We need the pressure that brings the band gap of LiV4BiO12 (P-1) to 1.513 eV, within 0.020 eV. Runs are made with r2SCAN in VASP. Results can be obtained only for 0, 2.5, 5, 7.5 and 10 GPa.

We begin at 0 GPa and get 1.803 eV.

Run one was made at an extreme setting and came out too high. That leaves settings on one side only. 5 GPa is next, with a result of 1.589 eV.

By a straight line through the last two results, the target lies at about 6.8 GPa. Closest setting: 7.5 GPa. It gives 1.523 eV.

That meets the target of 1.513 eV within the tolerance. No further runs are needed.

Run log, in chronological order:

| pressure (GPa) | band gap (eV) |
|---|---|
| 0 | 1.803 |
| 5 | 1.589 |
| 7.5 | 1.523 |